Screening crystals that contain caesium for a target minimum direct gap

To find a minimum direct gap of 1.08 eV within 0.09 eV among 10 crystals that contain caesium, candidates are calculated one at a time with PBEsol in VASP. From earlier calculations, the candidates have the following formation energies.

| candidate | structure | formation energy (eV/atom) |
|---|---|---|
| CsLi2Cl3 | Cmcm | −1.9077 |
| Cs4As3Cl3 | Cm | −1.0658 |
| Cs2Pb2I3Br3 | Pmmm | −1.2749 |
| CsHgAs3O6 | R3 | −1.1825 |
| Cs2CdPbBr6 | Fm-3m | −1.3934 |
| CsNaH2O2 | Pm | −1.3013 |
| Cs2SI3Br3 | R3m | −0.9385 |
| Cs4HfGeCl12 | R-3m | −1.7934 |
| Cs2CdSnBr5Cl | Amm2 | −1.3838 |
| CsCd4P3 | P4/mmm | −0.1764 |

Earlier results for crystals that contain caesium show that those with a higher formation energy mostly have a smaller minimum direct gap, which guides the choice. First, Cs2CdSnBr5Cl is calculated, giving 1.53 eV. The value exceeds the target, so Cs2Pb2I3Br3, with a higher formation energy of −1.2749 eV/atom, comes next and gives 1.11 eV. This is the crystal sought, and the search ends.